The question was which of 13 point defects in crystals that contain oxygen reaches a change in volume per atom of -1.82 % within 0.20 %, and we answered it by calculating one candidate at a time with MACE-MPA-0 in MACE. For each candidate the distance to the site's neighbours is already known from earlier calculations:

```
candidate,crystal structure,defect,mean distance to neighbours (Å)
BaZrO3,I4/mcm,"As-doped, cell of 30 atoms",2.48
SrSiO3,cubic perovskite,"Bi-doped, cell of 40 atoms",2.31
NaTlO2,R-3m,"N-doped, cell of 28 atoms",2.44
MgSeO4,Cmcm,"S-doped, cell of 36 atoms",1.49
SiGeO4,P2_12_12,"Al-doped, cell of 24 atoms",1.90
BaSrCa2Sb2O,I4mm,"S-doped, cell of 35 atoms",2.73
GdTaO4,C2/c,"P-doped, cell of 24 atoms",2.35
LiH3C3N3ClO3,R3m,"Br-doped, cell of 56 atoms",2.21
SnO2,Pa-3,"Cr-doped, cell of 24 atoms",2.05
ZnCdW2O8,P2,6.25% N,2.15
HfTiCO,R3m,"Zr-doped, cell of 28 atoms",2.29
LaTaO4,Cmc2_1,"Sn-doped, cell of 24 atoms",2.07
CaSb2O6,P-31m,"Ge-doped, cell of 72 atoms",1.95
```

For point defects in crystals that contain oxygen, earlier results show a larger change in volume per atom mostly where the distance to the site's neighbours is larger, so this trend guides the search.

A first calculation for As-doped BaZrO3 yields a change in volume per atom of 4.41 %. The value is above the target, and the next candidate therefore has a smaller distance to the site's neighbours. For Sn-doped LaTaO4, with 2.07 Å, the result is 1.50 %. A linear estimate from the last two results points to a distance to the site's neighbours of about 1.60 Å. Among those left, S-doped MgSeO4 (1.49 Å) is closest, with a result of -1.84 %. This lies within the tolerance around the target of -1.82 %, so this crystal is the one sought, found after three runs.